For Al2SbP (P-4m2), the question is which share of Sb replaced by As brings the Young's modulus to 109.42 GPa within 0.90 GPa. Calculations with PBE in VASP were used to find out. In practice, runs were possible at the following settings and no others: 0, 33.3, 66.7 and 100 %.

The search began with a run at 0 %, giving 91.00 GPa. The first run used the setting at one end of the available range, and the value it gave was too low. This meant that only the settings on one side of it were left to try, so the next run used 66.7 %, which gave 102.45 GPa. The last step went the right way but not far enough, so the next run was further on, at 100 %. It gives 109.00 GPa. As this falls within the tolerance, no further runs were needed.